Among 11 crystals of three elements, I am looking for one with a Young's modulus of 128.7 GPa, within 10.0 GPa. I calculate the Young's modulus one candidate at a time with PBEsol in CP2K. Here are the known values of the volume per atom for the candidates, taken from earlier calculations.

| candidate | structure | volume per atom (Å³) |
|---|---|---|
| CdPb3Se4 | Pm-3m | 27.94 |
| TaSi2B | P3m1 | 13.68 |
| SiGeO4 | Cmmm | 8.83 |
| K3IBr2 | P-6m2 | 38.25 |
| RuBiO3 | R3c | 12.08 |
| W2SiGe | P-6m2 | 15.31 |
| SnPb3Se4 | Cmmm | 28.99 |
| HgCdTe2 | R3m | 35.30 |
| BaNbO3 | cubic perovskite | 13.81 |
| HfZn2Ge | P4/mmm | 16.11 |
| Mg3PCl3 | Pm-3m | 20.07 |

Earlier results for crystals of three elements show that those with a larger volume per atom mostly have a lower Young's modulus, and I used this to guide my choice.

The first candidate is K3IBr2, with a Young's modulus of 17.3 GPa. Since the result is too low, I moved to CdPb3Se4, whose volume per atom is smaller at 27.94 Å³. The result is 71.3 GPa. A straight line through the last two results puts the target at a volume per atom of about 16.98 Å³. Of the remaining candidates, HfZn2Ge comes nearest (16.11 Å³), and it gives 140.1 GPa. Drawing a straight line through the two latest results suggests a volume per atom of roughly 18.07 Å³. The closest remaining crystal is Mg3PCl3, at 20.07 Å³, which yields 91.3 GPa. The search ends here without a match. Going by my results and the rule that guided the search, the wanted crystal should have a volume per atom from 16.11 Å³ to 20.07 Å³. None of the untried candidates lies in that interval. The nearest I came was 140.1 GPa, for HfZn2Ge.